### Finding the share of As replaced by P at which GaAlAs2 (Cm) reaches a set density

This search varies the share of As replaced by P for GaAlAs2 (Cm). The target density is 3.91 g/cm³, within 0.06 g/cm³. Each run is a calculation with PBEsol in the unnamed plane-wave code. The choice of setting is limited to 0, 33.3, 50, 83.3 and 100 %.

The first run, at 0 %, gives 4.50 g/cm³.

The value from the first run is too high. That run used an extreme setting, so only one direction is left. We take 33.3 % next. The result is 4.12 g/cm³.

A linear estimate from the last two runs gives about 52 %. The run is made at 50 %, the nearest setting. Result: 3.91 g/cm³.

This lies within the tolerance. The search is complete after three runs.